# Data on Ti (hcp): biaxial strain in the (0001) plane and the resulting Drude plasma energy

The question is which biaxial strain in the (0001) plane gives Ti (hcp) a Drude plasma energy of 3.83 eV, within 0.01 eV. It is answered by calculations with PBEsol, carried out in the unnamed code. Calculations are available only at the following settings: -2.4, -1.6, -0.8 and 0 %.

The first run, at 0 %, gives 3.94 eV.

The search proceeds to -0.8 % and obtains 3.92 eV. This follows from the first run, made at the edge of the range, having returned too high a value, which left only one side to explore.

Continuing in the same direction, the next run is made at -2.4 %, and gives 3.81 eV.

The target is enclosed by the runs at -2.4 % and -0.8 %, so the search moves to -1.6 %. This gives 3.87 eV.

The target of 3.83 eV is bracketed by the neighbouring settings -2.4 % and -1.6 %, but neither result lies within the tolerance. The closest is -2.4 %, which gives 3.81 eV. A linear interpolation between the two results suggests that the target would be reached at around -2.13 %. No setting is therefore selected.